Among 11 crystals of space group Pmn2_1 that contain oxygen, find one with a band gap of 2.0 eV (tolerance 0.2 eV). Calculations: PBE in SIESTA 5.4.2, one candidate per run. Previous calculations provide the volume per atom for each candidate, listed below.

```
candidate  volume per atom (Å³)
MgZnO2                     12.4
ZrWO5                      14.8
LuHO2                      11.1
AlGaO3                     13.9
AlHO2                       7.2
TaNbO5                     14.2
YHO2                       11.7
GaHO2                       8.2
TiV2WO10                   15.8
V2RuWO10                   15.8
MgCoO2                     12.2
```

The choice uses a trend from earlier results for crystals of space group Pmn2_1 that contain oxygen: where the volume per atom is larger, the band gap is mostly smaller. First candidate TiV2WO10, result 1.3 eV. Fell short. Next, ZrWO5, whose volume per atom is smaller at 14.8 Å³, gives 1.1 eV. The result of ZrWO5 moved away from the target, so the volume per atom is only part of the picture. As the value fell short of the target, AlGaO3, whose volume per atom is smaller at 13.9 Å³, was calculated next and gave 2.3 eV. Linear estimate: the target sits at a volume per atom near 14.1 Å³. Of the remaining candidates, TaNbO5 (14.2 Å³) is closest, giving 2.0 eV. So this one matches 2.0 eV, and the search ends here.